Which biaxial strain in the (0001) plane gives ScAlGa2N4 (R3m) an electronic permittivity of 8.37, to a tolerance of 0.01? Runs with PBE in VASP 6.6.1 settle the question. The available runs are limited to the settings -0.8, 0, +0.8 and +1.6 %.

Starting at 0 %, one obtains 8.28. Since the result is too low and its trend with the setting is not yet known, a further run follows at −0.8 %, with 8.20.

The straight line through the two most recent results meets the target at about +0.90 %. The nearest possible setting is +0.8 %, and it gives 8.37. That result lies within the tolerance, and the search is complete.

The following table gives every run, in the sequence in which it was performed.

| strain (%) | electronic relative permittivity |
|---|---|
| 0 | 8.28 |
| −0.8 | 8.20 |
| 0.8 | 8.37 |